A target minimum direct gap and where to find it among crystals that contain arsenic

The goal is a minimum direct gap of 0.971 eV, within 0.070 eV, found among 9 crystals that contain arsenic. The minimum direct gap of each candidate is calculated in turn with AM05 in SIESTA. Relaxation of the structures was done separately, with PBEsol.

Already known for all candidates is the mean atomic mass, listed below.

| candidate | structure | mean atomic mass (u) |
|---|---|---|
| KTlAs2F12 | P-1 | 38.83 |
| Al2BSb2As | I-4m2 | 63.87 |
| B3AsN2 | I-4m2 | 22.56 |
| AlGa6As4P3 | R3m | 59.85 |
| AlInAsP | R3m | 61.92 |
| AgAsF4 | Pmn2_1 | 43.13 |
| MgTiAs2S6 | R3 | 41.44 |
| AlAs | wurtzite | 50.95 |
| GaIn2BAs4 | I-4 | 76.23 |

In earlier results for crystals that contain arsenic, the minimum direct gap was mostly smaller where the mean atomic mass was higher. This helps decide which candidate to try.

First up is Al2BSb2As, with a minimum direct gap of 0.169 eV.

That is too low, so next is a crystal with a lower mean atomic mass. This is AlAs, at 50.95 u, and it gives 1.867 eV.

By a linear estimate, the target needs a mean atomic mass of about 57.77 u. Among the remaining crystals, AlGa6As4P3 is closest at 59.85 u. Its result is 1.055 eV.

The linear estimate is a mean atomic mass of about 60.77 u. AlInAsP, whose mean atomic mass is 61.92 u, comes nearest and gives 0.957 eV.

That fits the target of 0.971 eV. The crystal is found after four runs.